Volume per atom of AlSb (zinc blende) tuned by strain along [111] under uniaxial stress

Task: find the strain along [111] under uniaxial stress at which the volume per atom of AlSb (zinc blende) reached 29.387 Å³, within 0.020 Å³. Calculations were run with PBEsol in Quantum ESPRESSO. Settings available for the runs: 0, +0.75, +1.5 and +2.25 %. Nothing in between could be run.

A first calculation at 0 % gave 29.154 Å³. Result too low. Because stretching a crystal usually gives it more volume, the search moved to +1.5 %, which returned 29.397 Å³.

The result lay within the tolerance, so the search stopped there. Interpolating between runs, exactly 29.387 Å³ would have been reached at about +1.438 %.